At which biaxial strain in the (0001) plane does the density of ScGa2InO6 (R3) come to 5.821 g/cm³, within 0.010 g/cm³? We answer this with PBE runs in VASP. The only settings we can calculate are 0, +1, +2 and +3 %.

First run at +3 %: 5.616 g/cm³. The current value is too low. Because stretching a crystal usually lowers its density, the search continues with +1 % and gets 5.752 g/cm³. From the last two runs a straight line gives roughly 0.0 %. We take 0 % as the nearest setting. Result: 5.820 g/cm³. The value is close enough to 5.821 g/cm³, so the search closes after three runs.

Here are the runs from this entry, in the order they ran.

```
strain (%)	density (g/cm³)
3	5.616
1	5.752
0	5.820
```